Among 8 sheets that contain iron, we seek a crystal whose energy above the bulk equals 0.560 J/m² to within 0.008 J/m². Candidates are calculated one after the other with PBE+D3(BJ), using GPAW 26.7.0.

The mean nearest-neighbour distance of each candidate is known from earlier calculations and is listed in the following table.

\begin{tabular}{lrr}
\hline
candidate & form & mean nearest-neighbour distance (Å) \\
\hline
Fe2AsI & single layer & 2.50 \\
Fe2PBr & 2 layers & 2.35 \\
FeCoO4 & single layer & 1.88 \\
Fe2TeSe & single layer & 2.44 \\
FeS & single layer & 2.17 \\
FeTe & single layer & 2.55 \\
Fe2AsCl & 3 layers & 2.43 \\
Nb4FeSe8 & single layer & 2.50 \\
\hline
\end{tabular}

Earlier results for sheets that contain iron show that those with a larger mean nearest-neighbour distance mostly have a higher energy above the bulk. This guides the choice of the next candidate.

The first calculation, for Fe2AsCl, yields an energy above the bulk of 0.410 J/m².

Being below the target, the result points to a crystal with a larger mean nearest-neighbour distance. For FeTe, with 2.55 Å, the calculation gives 0.591 J/m².

Too high a result calls for a smaller mean nearest-neighbour distance. The candidate Nb4FeSe8, at 2.50 Å, gives 0.615 J/m².

The rule of thumb fails for Nb4FeSe8, whose result moved away from the target. Factors other than the mean nearest-neighbour distance evidently contribute, and further candidates are examined. Since the value is too high, the search moves to a smaller mean nearest-neighbour distance and takes Fe2TeSe (2.44 Å), which yields 0.556 J/m².

With this result the search among the crystals is complete, after four runs.